## Transverse speed of sound among crystals of space group Fm-3m

The search looked for a transverse speed of sound of 3.33 km/s, within 0.10 km/s, among 11 crystals of space group Fm-3m. Each candidate was calculated in turn in GPAW 26.7.0 at the LDA level.

Below, each candidate is listed with its volume per atom, taken from earlier calculations.

```
candidate,volume per atom (Å³)
Ba2NbAlO6,12.216
Sr2TiSnO6,12.198
NbAlPb2O6,11.615
Li3Ga,14.891
Cs2NaFeF6,15.290
Sc6InSnB2,18.990
Ba2TaAsO6,13.738
K2TeCl6,25.742
Ba2TaSbO6,14.841
Cs2TeCl6,28.130
Rb2TeCl6,26.612
```

Earlier results for crystals of space group Fm-3m showed that those with a larger volume per atom mostly had a lower transverse speed of sound, and this guided the choice of candidates. The first candidate was Cs2NaFeF6, whose transverse speed of sound came out as 2.30 km/s. A candidate with a smaller volume per atom was needed because the result was too low. NbAlPb2O6, with 11.615 Å³, gave 3.37 km/s. After two runs, NbAlPb2O6 gave 3.37 km/s, which met the target.